To find the biaxial strain in the (0001) plane giving MgZn2In2O6 (R3m) a density of 5.520 g/cm³ (tolerance 0.008 g/cm³), a series of MACE-MPA-0+D3(BJ) calculations was carried out in MACE. Results can only be obtained for 0, +0.8, +1.6 and +2.4 %.

A first run at 0 % yields 5.578 g/cm³.

At this stage the result is too high. It is known that stretching a crystal usually lowers its density, so the search moved to +1.6 %, which gave 5.470 g/cm³.

A straight line through the last two runs reaches the target at about +0.86 %. The nearest available setting is +0.8 %, which gives 5.523 g/cm³.

That is close enough to the target of 5.520 g/cm³, and the search stops after three runs.